Mean nearest-neighbour distance of GaAlP2 (P-4m2) as a function of strain along [100] under uniaxial stress

The aim is to find the strain along [100] under uniaxial stress at which the mean nearest-neighbour distance of GaAlP2 (P-4m2) reaches 2.3651 Å, within 0.0004 Å. This is determined from rSCAN calculations in VASP. The available settings are limited to -1.5, -0.75, 0, +0.75 and +1.5 %.

A first run at 0 % yields 2.3633 Å. The value so far is too low. Since stretching a crystal usually moves its atoms apart, the next setting is +0.75 %, which gives 2.3643 Å.

Fitting a straight line to the last two results puts the target near +1.35 %. The run is made at +1.5 %, the nearest available setting, giving 2.3652 Å. With this result the target of 2.3651 Å is met within the tolerance, after three runs in total.

The table lists the runs above in the sequence in which they were made.

| strain (%) | mean nearest-neighbour distance (Å) |
|---|---|
| 0 | 2.3633 |
| 0.75 | 2.3643 |
| 1.5 | 2.3652 |